I ask which of 8 crystals that contain zirconium has a density of 6.33 g/cm³, within 0.20 g/cm³, and calculate the density one candidate at a time with PBE in VASP 6.6.1. Below, the candidates are listed with their mean atomic mass, which is already known.

```
candidate           mean atomic mass (u)
Sr2Zr2GaIr4 (C2/m)                   133
ZrCoAs (P-42m)                        75
ZrTiPb2O6 (I4mm)                      65
ZrHfRe2Si2 (P-62m)                   116
Zr3TiN2 (Imma)                        58
BaSrZr2O6 (Cmcm)                      50
Zr2Pb3O7 (I4/mmm)                     76
ZrTi3B8 (P6/mmm)                      27
```

Earlier results for crystals that contain zirconium show that those with a higher mean atomic mass mostly have a higher density. I use this trend to guide the choice of the next candidate. The first candidate is Sr2Zr2GaIr4, for which I obtain 10.48 g/cm³. The value lies above the target, so I select ZrCoAs, with a lower mean atomic mass of 75 u. I find 7.19 g/cm³. A straight line through the last two results puts the target at a mean atomic mass of about 60 u. Of the remaining candidates, Zr3TiN2 (58 u) comes closest and gives 6.33 g/cm³. I therefore take this crystal as the one I was looking for, since its result meets the target within the tolerance. In total I made three runs.